The strain along [1-100] under uniaxial stress at which the minimum direct gap of CsCu3S2 (P-3m1) equals 1.634 eV within 0.010 eV is sought. Calculations are carried out with WC in GPAW. The crystal structures used here had been relaxed beforehand with PBE. Calculations can be performed only at -4.5, -3, -1.5 and 0 %.

Starting at 0 %, the first result is 1.832 eV. Because the first run was placed at the end of the available range and its value was too high, the search is restricted to the settings on one side. The next run uses -3 %, and 1.700 eV is obtained. From a linear estimate based on the last two results, the target is expected near -4.5 %. The closest setting that can be used is -4.5 %, where 1.638 eV is obtained. This result is accepted as within the tolerance, and the search is concluded.